Locating the biaxial strain in the (0001) plane at which Si3Ge2C (P3m1) attains a given volume per atom

For Si3Ge2C (P3m1), the question is which biaxial strain in the (0001) plane brings the volume per atom to 16.659 Å³, within 0.060 Å³. This is answered by calculations with PBEsol in GPAW. Runs are limited to -4.5, -3, -1.5 and 0 %, and no intermediate settings are available.

We begin at 0 %, which gives 17.460 Å³. So far the value is too high. It is known that stretching a crystal usually gives it more volume. The search therefore moves to -3 %, which gives 16.678 Å³. The target value is thus reached within the tolerance, and the search ends at this point.